The thickness of a film with (11-20) faces at which TaWN2 (P-6m2) reaches a target surface energy

At which thickness of a film with (11-20) faces does the surface energy of TaWN2 (P-6m2) come to 2.060 J/m²? We accept results within 0.020 J/m². The calculations use PBE in Quantum ESPRESSO. Only the following settings are possible for the runs: 4.4, 5.8, 7.3 and 8.7 Å.

The first run is at 5.8 Å. It gives 2.179 J/m².

That is too high. To find out which way to go, we make a second run at 8.7 Å. The result is 2.056 J/m². The target of 2.060 J/m² is met at 8.7 Å, with 2.056 J/m². In total we made two runs.